Target: a bulk modulus of 34 GPa within 2 GPa. Candidates: 8 crystals of space group Pm that contain fluorine. Calculations: PET-MAD-S 1.6, UPET, one at a time.

For each candidate, the formation energy is already available from earlier calculations:

| candidate | formation energy (eV/atom) |
|---|---|
| Na8Tl2Br2ClF7 | -2.3659 |
| MgPt3N3F3 | -0.5562 |
| La4HN3F2 | -2.2505 |
| Ca4BrClF6 | -3.8064 |
| Ba4ClF7 | -3.9812 |
| MgPdPt2N3F3 | -0.5853 |
| Ca4Cl5F3 | -3.2418 |
| LuSbPNF2 | -1.7540 |

Trend for crystals of space group Pm that contain fluorine from earlier results: higher formation energy, mostly higher bulk modulus. The candidates are chosen accordingly.

Starting with La4HN3F2, the bulk modulus comes out as 86 GPa. Since the last result is too high, the next candidate has a lower formation energy: Ba4ClF7, at -3.9812 eV/atom, giving 34 GPa. The result matches the target 34 GPa, so this is the crystal looked for. The search stops after two runs.